Goal: among 9 crystals of three elements, one with a band gap of 1.978 eV, within 0.200 eV. I run B3LYP in VASP on the candidates one after the other. The structures are not relaxed at this level. I took them from a PBEsol relaxation done beforehand.

The table below gives the mean atomic mass of each candidate, which I already had.

<table>
<tr><th>candidate</th><th>structure</th><th>mean atomic mass (u)</th></tr>
<tr><td>ScAlN2</td><td>R-3m</td><td>25.0</td></tr>
<tr><td>RbBiSe2</td><td>R-3m</td><td>113.1</td></tr>
<tr><td>LuH3O3</td><td>P6_3</td><td>32.3</td></tr>
<tr><td>Cu4I3Cl</td><td>P-43m</td><td>83.8</td></tr>
<tr><td>LaH3O3</td><td>P6_3</td><td>27.1</td></tr>
<tr><td>Mg2SiO4</td><td>I-42d</td><td>20.1</td></tr>
<tr><td>Sc2AlN3</td><td>C2/m</td><td>26.5</td></tr>
<tr><td>Cs2PdI6</td><td>Fm-3m</td><td>126.0</td></tr>
<tr><td>Si4Ge5Sn</td><td>I-4m2</td><td>59.4</td></tr>
</table>

Among crystals of three elements, a higher mean atomic mass has mostly gone with a smaller band gap in earlier results, so I let that guide the choice.

First run: Cu4I3Cl, with a band gap of 2.821 eV.

That is too high, so next is a crystal with a higher mean atomic mass: RbBiSe2, at 113.1 u. It gives 2.120 eV.

Close enough to 1.978 eV. This is the one.